**The minimum direct gap of crystals of space group P3m1 and the choice of a suitable crystal**

Using PBEsol+D3(BJ) in GPAW 26.7.0, the minimum direct gap is calculated for one candidate after another, in order to find which of 12 crystals of space group P3m1 reaches 1.22 eV within 0.05 eV. Prior to the calculations, each crystal structure had been relaxed with PBE.

Already known for all candidates is the mean atomic mass, listed in the table below.

| candidate | mean atomic mass (u) |
|---|---|
| ZnCdSeS | 72.21 |
| Zn5CdSe2S4 | 60.46 |
| MgZnSeS | 50.18 |
| ZnHgS2 | 82.52 |
| Mg3Cd3Te5Se | 93.93 |
| GaIn2P3 | 65.38 |
| Si7SnC8 | 25.71 |
| AlGa2AsP2 | 50.55 |
| Cd3Pb3Te4Se2 | 135.60 |
| MgCdSeS | 61.94 |
| LiCuCl2 | 35.35 |
| MgZn2CdS4 | 49.46 |

The choice is guided by earlier results for crystals of space group P3m1: where the mean atomic mass is higher, the minimum direct gap mostly takes a smaller value.

1. The search begins with Si7SnC8. Its minimum direct gap is calculated to be 2.17 eV.
2. The value is too high. Taking ZnCdSeS next, whose mean atomic mass is 72.21 u and thus higher, gives 0.96 eV.
3. A straight line through the last two results puts the target at a mean atomic mass of about 62.22 u. Of the crystals left, MgCdSeS comes nearest, with 61.94 u. It gives 1.25 eV.

This crystal is therefore the one sought, and the search ends.